For AlP (wurtzite), which pressure gives a lattice parameter c of 6.319 Å within 0.002 Å? Calculations with PBEsol in Quantum ESPRESSO decide. Only the settings 0, 0.5, 1 and 1.5 GPa are available for calculation.

First result, at 0.5 GPa, is 6.325 Å. Result so far: too high. Known relation: pressure usually shortens the lattice parameters. Next setting accordingly: 1.5 GPa. Value: 6.302 Å. The target lies between the results at 0.5 GPa and 1.5 GPa, so 1 GPa, between them, is next. It gives 6.314 Å. Between 0.5 GPa and 1 GPa there is no further setting, and the target of 6.319 Å lies between their results. Neither result is within the tolerance. The best available is 1 GPa, which gives 6.314 Å. Interpolating linearly gives an estimate of about 0.77 GPa for the target.

All runs described above are listed below in the order in which they were made.

| pressure (GPa) | c (Å) |
|---|---|
| 0.5 | 6.325 |
| 1.5 | 6.302 |
| 1 | 6.314 |